The aim is to identify, among 12 crystals of space group I-42m, a crystal whose maximum zone-centre phonon frequency without LO shift is 292.82 cm⁻¹ within 20.00 cm⁻¹. Candidates are calculated sequentially with MACE-MPA-0, using MACE. Earlier calculations give the following values of bulk modulus for the candidates.

| candidate | bulk modulus (GPa) |
|---|---|
| Cu2HgSiSe4 | 57.0 |
| Cu2GeO4 | 85.7 |
| Mn2InCuTe4 | 40.2 |
| Ge7Pb | 57.6 |
| Ca2AlAgTe4 | 32.3 |
| CaZn3O4 | 108.4 |
| Mg2AlCuS4 | 62.8 |
| Cu3BiTe4 | 40.0 |
| Zn2AgBO4 | 145.2 |
| Ca2GaAgTe4 | 30.2 |
| MnAg2SnS4 | 51.8 |
| KAg2PS4 | 33.4 |

Among crystals of space group I-42m, a higher bulk modulus has in earlier results mostly gone with a higher maximum zone-centre phonon frequency without LO shift, and the choice is made accordingly. For the first candidate, CaZn3O4, the maximum zone-centre phonon frequency without LO shift comes out as 467.78 cm⁻¹. This is above the target, so a crystal with a lower bulk modulus is taken next: Cu2GeO4, with a bulk modulus of 85.7 GPa. It gives 623.33 cm⁻¹. Contrary to expectation from the bulk modulus, the result for Cu2GeO4 is further from the target. The search proceeds with the remaining candidates. With the value too high, the next choice is Ca2GaAgTe4, whose bulk modulus of 30.2 GPa is lower. The calculation gives 179.46 cm⁻¹. A linear estimate from the last two results puts the target near a bulk modulus of 44.4 GPa. The nearest remaining candidate is Mn2InCuTe4 (40.2 GPa), which yields 173.48 cm⁻¹. The result for Mn2InCuTe4 moved away from the target, contrary to the rule of thumb, so the bulk modulus alone does not determine the outcome. The search continues. Since the value falls short of the target, the search moves to a higher bulk modulus and takes Mg2AlCuS4 (62.8 GPa). Its result is 402.18 cm⁻¹. The last two results, taken on a straight line, reach the target at a bulk modulus of approximately 52.0 GPa. The candidate closest to this value is MnAg2SnS4 (51.8 GPa), for which the result is 297.71 cm⁻¹. With this result the target of 292.82 cm⁻¹ is met within the tolerance, and the search among the crystals ends here.